The target is a strain normal to the plane of 1.879 % ± 0.500 % for MnZnO2 (P3m1). The biaxial strain in the (0001) plane is varied, and each setting is evaluated with rigid-ion Morse in LAMMPS 22 Jul 2025. Of all conceivable settings, runs are possible only at -3, -1.5, +1.5 and +3 %.

The first run, at -3 %, gave 3.671 %. It is known that a crystal that is stretched in a plane usually gets thinner across it. Because the current value is too high, +1.5 % was chosen next, and it yielded -2.407 %.

Joining the last two results by a straight line puts the target at roughly -1.7 %. At -1.5 %, the nearest available setting, the result was 1.975 %. This is within the tolerance of the target, and the search was ended after three runs.

All runs described above are listed in the following table in the order in which they were carried out.

```
strain (%)  normal strain (%)
-3                      3.671
1.5                    -2.407
-1.5                    1.975
```